Finding the biaxial strain in the (001) plane at which BiSb3Te2Se4 (Pm) reaches a wanted in-plane stress

Problem: at which biaxial strain in the (001) plane does the in-plane stress of BiSb3Te2Se4 (Pm) reach 1.794 GPa, within 0.200 GPa? I answer this with MACE-MPA-0+D3(BJ) calculations in MACE. Only the following settings can be computed: -3, -1.5, +1.5 and +3 %.

Starting at -1.5 %, I get -0.947 GPa.

The result is too low. I know that more stretching needs more tensile stress, so the next setting is +1.5 %. It gives 0.890 GPa.

I draw a straight line through the last two results. It meets the target near +3.0 %, so I run at +3 %, the closest setting, and get 1.736 GPa.

The result lies within the tolerance, and I end the search.